Finding the biaxial strain in the (0001) plane at which NiS (NiAs type) reaches a target volume per atom

Here the biaxial strain in the (0001) plane is varied until the volume per atom of NiS (NiAs type) comes to 12.596 Å³, allowing 0.020 Å³ either way. Each run is a PBEsol calculation in VASP. Runs can be set up at -2.25, -1.5, -0.75 and 0 %, but not at any setting other than these.

I started at -0.75 %, which gives 12.649 Å³.

The value so far is too high. Since stretching a crystal usually gives it more volume, the next setting to try is -1.5 %, which gives 12.558 Å³.

The search ends without a match. Settings -1.5 % and -0.75 % are neighbours, and their results bracket 12.596 Å³, yet both fall outside the tolerance. Of the two, -1.5 % comes closest at 12.558 Å³. Interpolating linearly between them puts the target at roughly -1.19 %.